The strain along [0001] under uniaxial stress at which the volume per atom of Ni3Sn2S2 (R-3m) reaches 15.40 Å³, within 0.01 Å³, is sought by calculations with LDA in CP2K 2026.2. Only the settings -2.4, -1.2, 0, +1.2 and +2.4 % are available for runs.

The first run, at 0 %, gives 15.34 Å³.

The value obtained so far is too low. Since stretching a crystal usually gives it more volume, +2.4 % was run next, and 15.47 Å³ was obtained.

By linear estimate, the target should be reached at about +1.1 %. The next run is therefore made at +1.2 %, which gives 15.40 Å³.

This is within the tolerance, and the search ends after three runs.